Identification of a crystal with a prescribed band gap among crystals with the cubic perovskite structure

Among 10 crystals with the cubic perovskite structure, the one with a band gap of 3.29 eV, within 0.10 eV, is sought. The band gap is calculated for one candidate at a time with RPBE in GPAW 26.7.0.

The mean nearest-neighbour distance of each candidate, known from earlier calculations, is listed in the following table.

| candidate | mean nearest-neighbour distance (Å) |
|---|---|
| BaTiO3 | 2.201 |
| TiGeO3 | 2.118 |
| RbCdF3 | 2.476 |
| BaSnO3 | 2.281 |
| BaZrO3 | 2.306 |
| MgTiO3 | 2.094 |
| ZnCuH3 | 1.935 |
| PbTiO3 | 2.167 |
| CaTiO3 | 2.124 |
| SrTiO3 | 2.154 |

Candidates were chosen with reference to earlier results for crystals with the cubic perovskite structure, which show that a larger mean nearest-neighbour distance mostly goes with a larger band gap.

Starting with BaZrO3, a value of 3.14 eV is obtained. As the value falls short of the target, a candidate with a larger mean nearest-neighbour distance is chosen, namely RbCdF3 (2.476 Å), which yields 3.23 eV. This crystal is thus the one sought, and no further candidates were calculated. In total, two runs were made.